### On the biaxial strain in the (001) plane required for a given volume per atom of AlGa4As5 (I-4)

The aim is to find the biaxial strain in the (001) plane at which the volume per atom of AlGa4As5 (I-4) equals 23.253 Å³, within a tolerance of 0.020 Å³. The calculations use PBEsol in GPAW 26.7.0. The set of settings at which calculations were possible is limited to 0, +0.5, +1 and +1.5 %.

At 0 %, the initial run yields 23.016 Å³.

The value obtained so far is too low. Since stretching a crystal usually gives it more volume, the next run uses +1 %, which gives 23.250 Å³.

The target is thus reached within the tolerance, and the search ends here.